Among 13 films that contain niobium, one with a surface energy within 0.1 J/m² of 2.7 J/m² is sought. Calculations with LDA in Quantum ESPRESSO are run for one candidate at a time.

Listed below is the mean nearest-neighbour distance of the candidates, as found in earlier calculations.

| candidate | crystal structure | film | mean nearest-neighbour distance (Å) |
|---|---|---|---|
| Nb2N(11-20) | P-31m | 10.5 Å | 2.098 |
| Nb2W3Mo2(001) | C2/m | 14.0 Å | 2.637 |
| TaNbC2(11-20) | R-3m | 7.8 Å | 2.128 |
| NbN(10-10) | NiAs type | 5.1 Å | 2.104 |
| NbBO4(110) | I4_1/amd | 8.7 Å | 1.555 |
| NbSiC2(10-10) | P6_3mc | 8.3 Å | 1.909 |
| ScNbCo2Sb2(11-20) | R3m | 8.3 Å | 2.429 |
| NbAlO4(010) | Cmmm | 9.7 Å | 1.882 |
| TaNbN2(11-20) | P-6m2 | 8.8 Å | 2.127 |
| LiNbO3(0001) | R-3 | 9.2 Å | 1.904 |
| Ta2NbN3(010) | Ima2 | 4.5 Å | 1.991 |
| Ti3NbN4(11-20) | R-3m | 4.5 Å | 2.036 |
| NbP(110) | I4_1md | 7.0 Å | 2.436 |

Among films that contain niobium, a larger mean nearest-neighbour distance has mostly gone with a higher surface energy in earlier results, and the search uses this as a guide.

1. Starting with ScNbCo2Sb2(11-20), the calculation gives 2.1 J/m².
2. Too low. The search turns to Nb2W3Mo2(001), whose mean nearest-neighbour distance of 2.637 Å is larger, and finds 4.0 J/m².
3. Drawing a straight line through the last two points, the target lies near a mean nearest-neighbour distance of 2.495 Å. The closest candidate left is NbP(110), at 2.436 Å, with a result of 2.6 J/m².

Here the search is complete. This is the crystal that matches 2.7 J/m².